Required biaxial strain in the (001) plane for a given mean nearest-neighbour distance of GeSn3O8 (Pmmm)

I need the biaxial strain in the (001) plane at which GeSn3O8 (Pmmm) has a mean nearest-neighbour distance of 1.966 Å, with a tolerance of 0.001 Å. To find it I ran rigid-ion Morse calculations in LAMMPS at several settings. My runs are limited to -1.5, -1, -0.5 and 0 %.

My first setting was 0 %, which gives 1.972 Å. It is known that stretching a crystal usually moves its atoms apart. The value I have is too high, so I stepped to -1 % on the appropriate side and obtained 1.959 Å. A linear estimate from the last two points puts the target near -0.46 %. I ran the closest setting, -0.5 %, and got 1.966 Å. That is close enough. The answer is -0.5 %, with 1.966 Å, found in three runs.